Which of 9 crystals that contain zirconium has a mean nearest-neighbour distance of 2.59 Å, within 0.01 Å? The mean nearest-neighbour distance is calculated with PBE+D3(BJ) in VASP, one candidate at a time. The mean atomic mass of each candidate is already known:

```
candidate   structure  mean atomic mass (u)
ZrVO4           P-3m1                  34.4
ZrHf2S6          C2/m                  71.2
ZrHf4TeSe9       P3m1                 109.6
ZrS2           P2_1/c                  51.8
ZrNbW2Se8        P3m1                  98.6
Zr4SeS7            Pm                  55.7
ZrHfTeS3           Cm                  82.2
ZrPtP2Cl2          Pm                  69.9
ZrHfV2S8         P2/m                  52.3
```

Within crystals that contain zirconium, earlier results show mean atomic mass and mean nearest-neighbour distance mostly rising together, a higher mean atomic mass with a larger mean nearest-neighbour distance. This guides the search. ZrPtP2Cl2 is calculated first and gives 2.39 Å. The result lies below the target, so ZrNbW2Se8 is tried next, as its mean atomic mass is higher (98.6 u). It gives 2.59 Å. This meets the target within the tolerance, so the search ends here with this crystal.